The aim is to find, among 13 crystals that contain calcium, a crystal whose density of states near the Fermi level comes to 0.41 states/eV per atom within 0.02 states/eV per atom. The density of states near the Fermi level of one candidate at a time is calculated with LAK in VASP. The geometries come from an earlier relaxation with PBE and were kept as they were for the present calculations.

The known mean atomic masses of the candidates are given in the table that follows.

| candidate | structure | mean atomic mass (u) |
|---|---|---|
| CaNi5 | P6/mmm | 55.6 |
| CaCu5 | P6/mmm | 59.6 |
| SrCaTa2O6 | P4/mmm | 58.6 |
| CaFeCO2 | P4/mmm | 28.0 |
| Ca2ZnPt | Amm2 | 85.2 |
| CaGa2Sb2 | R-3m | 84.6 |
| CaZnSn2 | P4/mmm | 85.7 |
| SrCaTiRuO6 | P4mm | 37.3 |
| CaCdSn2 | P4/mmm | 97.5 |
| BaCaFe2O6 | P4/mmm | 38.5 |
| Ca2CdGe | Fmmm | 66.3 |
| CaZn5 | P6/mmm | 61.2 |
| Ca2FeSbO6 | P4/mmm | 35.4 |

In earlier results for crystals that contain calcium, a higher density of states near the Fermi level mostly appears together with a higher mean atomic mass, and the search used this relation to decide which candidates to calculate.

The search begins with Ca2CdGe, and the calculation gives 0.30 states/eV per atom.

That result is too low, so the next candidate is a crystal with a higher mean atomic mass: CaGa2Sb2, whose mean atomic mass is 84.6 u. It gives 0.04 states/eV per atom.

Contrary to the rule of thumb, CaGa2Sb2 took the value further from the target. The mean atomic mass evidently does not decide the outcome by itself, and the search goes on. Being below the target, this calls for a higher mean atomic mass. The next candidate is therefore CaCdSn2, whose mean atomic mass of 97.5 u leads to 0.43 states/eV per atom.

With this the search ended, since this crystal meets the target of 0.41 states/eV per atom, after three runs in total.